At which biaxial strain in the (0001) plane does the effective electron mass of ZnPbNCl (P3m1) come to 0.311 mₑ, within 0.007 mₑ? We answer this with LDA calculations in GPAW with local orbitals. The geometries come from an earlier relaxation with rev-vdW-DF2. The settings we can compute are limited to -3, -1.5, 0, +1.5 and +3 %.

Our first run is at 0 % and gives 0.334 mₑ. That is too high, and one run does not tell us which way to go, so we try a second run at -3 %. It gives 0.289 mₑ. Following a straight line through the last two runs, the target falls at about -1.5 %. So the next run is at -1.5 %, the nearest available setting, giving 0.308 mₑ. With that, the result is within the tolerance and the search is done.